Using PBE in VASP, we calculate the density of 15 crystals that contain arsenic one by one until a value of 4.8 g/cm³, within 0.2 g/cm³, is found. As a guide, the following table lists the known mean atomic mass of each candidate.

```
candidate            mean atomic mass (u)
LiAgAs (P4/nmm)                      63.2
NbAs (P3m1)                          83.9
MoAs3 (I4/mmm)                       80.2
AlIn2Sb2As (P6/mmm)                  95.8
GaAlAs2 (P1)                         61.6
Li4MoAs2 (I4/mmm)                    39.1
AuAs (zinc blende)                  135.9
GaIn2As3 (P6_3mc)                    87.4
Ga3SbAs2 (Imm2)                      80.1
In2AsN (P-4m2)                       79.6
As3P2 (R-3c)                         57.3
Ga2BAs3 (P2_1)                       62.5
GaAsSe3 (R3m)                        76.3
HfGa2As2 (P-6m2)                     93.6
AlAs2 (R-3m)                         58.9
```

Earlier results for crystals that contain arsenic show that those with a higher mean atomic mass mostly have a higher density. We use this to guide the choice among the candidates. The search opens with GaAsSe3, which gives 5.5 g/cm³. Since the value is too high, we choose LiAgAs, which has a lower mean atomic mass of 63.2 u. The calculation yields 5.7 g/cm³. With LiAgAs the value moves away from the target, which shows that the mean atomic mass is not the only factor. We carry on with the search. To bring the value down, the next candidate is As3P2, with a lower mean atomic mass, namely 57.3 u. Its result is 4.7 g/cm³. This crystal therefore meets the target of 4.8 g/cm³ within the tolerance, and the search ends after three runs.